# Setting share of Ge replaced by C to reach a chosen lattice parameter a in Si3Ge5Sn2 (C2)

The aim is to find the share of Ge replaced by C at which Si3Ge5Sn2 (C2) attains a lattice parameter a of 12.824 Å (tolerance 0.030 Å). Calculations with GFN1-xTB in tblite are used to answer this. Calculations are available only at the following settings: 0, 6.67, 10 and 20 %.

The first run, at 20 %, gives 12.400 Å.

An extreme setting was used for the first run, and the resulting value fell short of the target. The remaining settings all lie on one side of it. Of these, 10 % came next and gave 12.683 Å.

The straight line through the previous two results meets the target at about 5.0 %. Taking the nearest available setting, 6.67 %, the value obtained is 12.819 Å.

This meets the target within the tolerance. The search concludes after three runs.